Which pressure brings the lattice thermal conductivity at 300 K of MgZnO2 (P-6m2) to 29.65 W/(m K) within 0.30 W/(m K)? PET-OMat-S runs in UPET decide it. The settings are limited to 0, 1.5, 3 and 4.5 GPa.

The first setting, 0 GPa, gives 23.76 W/(m K). Value too low at the extreme setting of the first run. That leaves settings on one side only. Next: 1.5 GPa, giving 25.75 W/(m K). A straight line through the last two results points to about 4.4 GPa. 4.5 GPa is the nearest setting and gives 29.72 W/(m K). That meets the target of 29.65 W/(m K) within tolerance after three runs. Search complete.